## Identification among crystals of space group Fm-3m that contain oxygen of a crystal with a given volume per atom

Which of 10 crystals of space group Fm-3m that contain oxygen has a volume per atom of 24.79 Å³, to within 0.60 Å³? Candidates are calculated one after another with PBE in VASP.

The mean atomic mass of each candidate is already known and is listed below.

<table>
<tr><th>candidate</th><th>mean atomic mass (u)</th></tr>
<tr><td>HfO3</td><td>56.6</td></tr>
<tr><td>HfO7</td><td>36.3</td></tr>
<tr><td>Pb3O</td><td>159.4</td></tr>
<tr><td>Cu3O</td><td>51.7</td></tr>
<tr><td>Bi3O</td><td>160.7</td></tr>
<tr><td>KInW2O6</td><td>61.8</td></tr>
<tr><td>Cu6O</td><td>56.8</td></tr>
<tr><td>As7O</td><td>67.6</td></tr>
<tr><td>In2GeO6</td><td>44.3</td></tr>
<tr><td>Mg8O7</td><td>20.4</td></tr>
</table>

Previous results for crystals of space group Fm-3m that contain oxygen suggest that the volume per atom is mostly larger when the mean atomic mass is higher, and the candidates are chosen accordingly.

The initial calculation, for Cu6O, returns 14.91 Å³. Too low. The search turns to Pb3O, whose mean atomic mass of 159.4 u is higher, and finds 24.62 Å³. The result is within the tolerance, and the search ends with this crystal.